## Locating a target band gap within crystals that contain aluminium

Among 11 crystals that contain aluminium, one with a band gap of 2.513 eV, within 0.200 eV, is sought. The band gap is calculated for one candidate at a time at the GLLB-SC level with GPAW 26.7.0. The crystal structures were not relaxed in these calculations but taken from a prior relaxation with PBEsol. The table below lists the previously known mean atomic mass of each candidate.

\begin{tabular}{lr}
\hline
candidate & mean atomic mass (u) \\
\hline
Al3GaSb4 (P-43m) & 79.7 \\
ScAlGa2O6 (R3) & 30.7 \\
GaAl3N4 (P3m1) & 25.8 \\
Al2S3 (R-3c) & 30.0 \\
Al2O3 (Cmc2\_1) & 20.4 \\
Al3AsP2 (C222) & 36.3 \\
Al2S3 (Cc) & 30.0 \\
Al2In2BAs5 (Cm) & 66.9 \\
AlGaAu6F12 (R-3m) & 75.3 \\
ScAl2N3 (P3m1) & 23.5 \\
GaAlP2 (Cm) & 39.7 \\
\hline
\end{tabular}

For crystals that contain aluminium, it is known from earlier results that the band gap is mostly smaller where the mean atomic mass is higher. This relation is applied when candidates are chosen.

Al2S3 (Cc) is calculated first and gives 5.141 eV.

A higher mean atomic mass is sought next because the value is too high, and GaAlP2, with a mean atomic mass of 39.7 u, gives 2.706 eV.

The target of 2.513 eV is thus met by this crystal, and no further candidates were examined.